### Selecting among crystals that contain bismuth by transverse speed of sound

Which of 12 crystals that contain bismuth has a transverse speed of sound of 1.9 km/s, within 0.1 km/s? We answer this by calculating the transverse speed of sound of one candidate after another with MACE-MPA-0 in MACE 0.3.16. The candidates and their known mean atomic mass are as follows.

| candidate | mean atomic mass (u) |
|---|---|
| ErBi2ClO4 (P4/mmm) | 85.6 |
| ScAl2BiO6 (P-3m1) | 40.4 |
| NaLiBi2O6 (Cmmm) | 54.4 |
| Cs2AuBiI6 (P4/mmm) | 143.3 |
| MgBi2O6 (Cmmm) | 59.8 |
| Cu3BiTe4 (I-42m) | 113.8 |
| PdPt3Bi7Sb (R3) | 189.7 |
| Li4TaV2BiO12 (R3) | 35.6 |
| Na2SnBiAsS6 (P3) | 58.3 |
| Al2Ga2Bi2S9 (Pbam) | 60.0 |
| Sr4Pd8BiSbAs4P2 (I4mm) | 94.7 |
| ScGa2BiO6 (R3) | 48.9 |

The choice of candidates follows a trend from earlier results for crystals that contain bismuth: a higher mean atomic mass mostly comes with a lower transverse speed of sound.

We start with Cu3BiTe4, which gives 1.1 km/s. This is below the target, so a crystal with a lower mean atomic mass is next: Al2Ga2Bi2S9, with 60.0 u. It gives 2.3 km/s. The linear estimate from the last two results places the target near a mean atomic mass of 77.9 u. The closest remaining candidate is ErBi2ClO4, at 85.6 u, which yields 1.9 km/s. This crystal is therefore the one sought, found after three runs.